**Worked example: choosing from aluminium-doped crystals by maximum gap near the Fermi level**

The task is to find, among 17 aluminium-doped crystals, a crystal whose maximum gap near the Fermi level is 0.654 eV within 0.100 eV. Each candidate is calculated in turn with r2SCAN, using VASP 6.6.1.

The following table lists the distance to the site's neighbours of the candidates, as found in earlier calculations.

| candidate | crystal structure | defect | mean distance to neighbours (Å) |
|---|---|---|---|
| YAuO2 | P6_3/mmc | Al-doped, cell of 32 atoms | 1.990 |
| SnSeS | C2 | Al-doped, cell of 24 atoms | 2.549 |
| HfGeSn2O8 | Immm | Al-doped, cell of 24 atoms | 1.957 |
| SnC7 | P-43m | Al-doped, cell of 32 atoms | 1.821 |
| Zn4Si3GeN8 | P-4 | Al-doped, cell of 32 atoms | 1.921 |
| SiGe3 | Cm | Al-doped, cell of 24 atoms | 2.439 |
| SiTe2 | – | Al-doped, sheet, cell of 24 atoms | 2.625 |
| SiGe5N8 | Pm | Al-doped, cell of 28 atoms | 1.853 |
| ZnO | rock salt | Al-doped, cell of 32 atoms | 1.959 |
| CdSiAs2 | I-42d | Al-doped, cell of 32 atoms | 2.501 |
| In3Ag3Hg2Te8 | P-4 | Al-doped, cell of 32 atoms | 2.661 |
| LiTaO3 | R3c | Al-doped, cell of 40 atoms | 1.907 |
| Cu2ZnSnS4 | I-42m | Al-doped, cell of 32 atoms | 2.276 |
| MgZn5O6 | C222 | Al-doped, cell of 24 atoms | 1.796 |
| Si4Ge | Cm | Al-doped, cell of 30 atoms | 2.437 |
| Ga2InAs3 | Pmm2 | Al-doped, cell of 24 atoms | 2.468 |
| CdZnS2 | P-4m2 | Al-doped, cell of 32 atoms | 2.292 |

In earlier results for aluminium-doped crystals, those with a larger distance to the site's neighbours have mostly had a smaller maximum gap near the Fermi level, so we choose candidates with this in mind. Take Al-doped Zn4Si3GeN8 first. Its calculated maximum gap near the Fermi level is 3.295 eV. That is too high, so we turn to a crystal with a larger distance to the site's neighbours: Al-doped In3Ag3Hg2Te8, whose distance to the site's neighbours is 2.661 Å. It gives 0.355 eV. A linear estimate from the last two results points to a distance to the site's neighbours of roughly 2.586 Å. Among those not yet tried, Al-doped SnSeS lies nearest with 2.549 Å, and we obtain 0.658 eV. So this is the crystal we were seeking, and no further candidates need be examined.